**Which of the crystals of four elements meets the effective electron mass requirement**

We search 10 crystals of four elements for an effective electron mass of 1.797 mₑ within 0.060 mₑ, running GLLB-SC in GPAW 26.7.0 on one candidate after another. We relax all structures with rev-vdW-DF2 before these calculations. The table below lists the minimum direct gap of each candidate from earlier calculations.

```
candidate   structure  minimum direct gap (eV)
SrPbSbI           R3m                      2.2
Ge2SbAsTe5       P3m1                      0.4
Al2B3PN4           Cm                      1.6
MoSiH4N2         Amm2                      3.0
Ge3PbSe2S2       Imm2                      0.7
Ge7SnSe6S2         Pm                      1.5
CdMoTeO6      P-42_1m                      4.8
MoSiN2Cl4        Amm2                      3.2
PdPtSe2S2          Pc                      1.2
SiSnTe2F2      Pmn2_1                      1.2
```

The choice draws on earlier results for crystals of four elements: where the minimum direct gap is larger, the effective electron mass is mostly larger as well. We start with Ge3PbSe2S2, which gives 0.339 mₑ. The result falls short of the target. We move to a larger minimum direct gap and take MoSiN2Cl4 (3.2 eV), which yields 1.515 mₑ. That is too low, so the next candidate has a larger minimum direct gap: CdMoTeO6, at 4.8 eV. It gives 1.835 mₑ. This crystal meets the target of 1.797 mₑ, so the search ends after three runs.